I looked for the biaxial strain in the (010) plane that brings the volume per atom of Na6BrCl5 (Cmmm) to 22.83 Å³, within 0.03 Å³, using rev-vdW-DF2 in CP2K and trying one setting after another. The settings open to us are -1.5, -1, -0.5 and 0 %, and no other values can be run.

The first setting was 0 %, with a result of 23.20 Å³. The value so far was too high, and since stretching a crystal usually gives it more volume, the next setting had to lie on the side that corrects this. I chose −1 %, which gave 22.84 Å³. Since this lies within the tolerance, the search was complete after two runs.